Task: find the biaxial strain in the (001) plane at which the in-plane stress of TiH2 (I4/mmm) reached 1.519 GPa, within 0.200 GPa. Calculations were run with PBEsol in VASP. We could run the calculations at -1.6, -0.8, +0.8 and +1.6 %, and at no other settings.

Started at +1.6 %. Result: 3.082 GPa.

So far the result was too high. It is known that more stretching needs more tensile stress. On that basis +0.8 % was chosen next. It gave 1.421 GPa.

This result was close enough to the target of 1.519 GPa, within the tolerance, and the search was finished.

By interpolation between the runs, the setting for exactly 1.519 GPa was about +0.847 %.